Calculations with SevenNet-0 in SevenNet 0.13.0 determine the strain along [100] under uniaxial stress at which the density of TiTaCo6 (P4/mmm) comes to 10.253 g/cm³, within 0.004 g/cm³. Calculations are available only at -3, -1.5, 0, +1.5 and +3 %.

A first run at 0 % yields 10.223 g/cm³.

So far the value is too low, and stretching a crystal usually lowers its density. This points to -3 %, which gives 10.252 g/cm³.

The result is within the tolerance, so the search stops here, after two runs.